The question was which of 8 crystals that contain calcium had a shear modulus of 38 GPa, within 1 GPa. We calculated the shear modulus one candidate at a time, with PBEsol in SIESTA.

Earlier calculations had already given us the mean nearest-neighbour distance of all the candidates. They are listed here.

| candidate | structure | mean nearest-neighbour distance (Å) |
|---|---|---|
| CaCdAg4I2N2 | I4/mmm | 2.469 |
| CaMg2As2 | P-3m1 | 2.736 |
| Ca3SiO | Pm-3m | 2.525 |
| Ca2TaAlO6 | Fm-3m | 2.052 |
| Ca3BiN | Pm-3m | 2.625 |
| Ca6SiGeO2 | Fm-3m | 2.531 |
| CaLiMg2 | P4/mmm | 3.110 |
| CaSnSe2 | P4/mmm | 2.973 |

Among crystals that contain calcium, earlier results showed a larger mean nearest-neighbour distance mostly going with a lower shear modulus, and that guided which candidate we picked.

We picked CaSnSe2 to start with, and it came out at 30 GPa. With the result below the target, we chose Ca3BiN, which had a smaller mean nearest-neighbour distance at 2.625 Å, and got 53 GPa. Going by a straight line through the two latest results, we wanted a mean nearest-neighbour distance near 2.852 Å. That pointed to CaMg2As2, with 2.736 Å, which gave 38 GPa. That result met the target, and we were done after three runs.